## Setting share of Rb replaced by Ag to reach a chosen mean nearest-neighbour distance in RbBr (rock salt)

For RbBr (rock salt), the question is which share of Rb replaced by Ag yields a mean nearest-neighbour distance of 3.4351 Å, within 0.0300 Å. The answer is sought through PBEsol calculations performed with VASP. The runs were restricted to 0, 25, 50, 75 and 100 %, and no other settings can be evaluated.

The run at 25 % returns 3.2829 Å. Being too low, the result calls for a second run to establish the direction. At 0 %, the value is 3.4238 Å. This meets the target within the tolerance. The search concludes after two runs.